The question for AuCl3 (P2_1/c) is at which biaxial strain in the (001) plane its strain normal to the plane reaches -0.694 %, within 0.100 %. We answer it with HSE06+D3 calculations in VASP. We can run the calculations at -1, -0.5, +0.5 and +1 % and at no other settings.

First up is -0.5 %, giving 0.467 %. So far the result is too high. We know that a crystal that is stretched in a plane usually gets thinner across it, so that points to +1 % as the next setting. It gives -1.313 %. A straight line through the last two runs reaches the target at about +0.48 %. The nearest available setting is +0.5 %, which gives -0.703 %. Good enough: it is inside the tolerance band around -0.694 %, so no further runs are needed.